Among 11 crystals of space group I-4m2, we look for an effective electron mass of 0.438 mₑ within 0.090 mₑ. Candidates are run one after another, with r2SCAN in the unnamed plane-wave code. Here is the band gap of each candidate, taken from earlier calculations.

| candidate | band gap (eV) |
|---|---|
| MgCd2Se2S | 1.849 |
| Si2Ge3Sn | 0.437 |
| Zn3Cd2SeS4 | 1.762 |
| AlGa2N3 | 2.927 |
| Cd5S4O | 1.169 |
| SiGeSn2O8 | 2.517 |
| LuNbGe2O8 | 3.244 |
| Be4CdTe5 | 2.174 |
| GaIn2As2P | 0.510 |
| ScNbSiGeO8 | 3.512 |
| YNbSiGeO8 | 3.265 |

Earlier results for crystals of space group I-4m2 show that a larger band gap mostly goes with a larger effective electron mass. This guides the choice.

1. The first candidate is GaIn2As2P. Its effective electron mass comes out as 0.038 mₑ.
2. Below target. Zn3Cd2SeS4 has a larger band gap, 1.762 eV, and gives 0.165 mₑ.
3. Too low. Next is Be4CdTe5, whose band gap is larger, at 2.174 eV. The result is 0.382 mₑ.

This is the crystal we wanted. We stop here.